For ZrHf2SeS5 (P3m1), the biaxial strain in the (0001) plane is sought at which the mean nearest-neighbour distance comes to 2.570 Å, with a tolerance of 0.001 Å. Each run uses r2SCAN+D3(BJ) as implemented in VASP. The available runs are restricted to the settings -1.5, -0.75, 0, +0.75 and +1.5 %.

The search starts at 0 %, where the result is 2.558 Å. It is known that stretching a crystal usually moves its atoms apart. With the present value too low, the appropriate next setting is +0.75 %, and it gives 2.564 Å. The last two results, joined by a straight line, reach the target at roughly +1.50 %. At +1.5 %, the nearest available setting, the result is 2.570 Å. With this result the target of 2.570 Å is met within the tolerance, and the search ends.